## Target minimum direct gap for Mg2ZnO3 (P-3m1): a search over strain along [0001] under uniaxial stress

I search for the strain along [0001] under uniaxial stress that brings the minimum direct gap of Mg2ZnO3 (P-3m1) to 3.283 eV ± 0.010 eV, calculating with RPBE+D4 in the unnamed code. The settings I can compute are limited to -3.6, -2.4, -1.2 and 0 %.

My first run is at 0 %. It gives 3.208 eV. My first run used the setting at one end of the range, and its result came out too low. That leaves only settings on one side, so I ran −1.2 % next, which gives 3.287 eV. The value is close enough to 3.283 eV, so I end the search after two runs.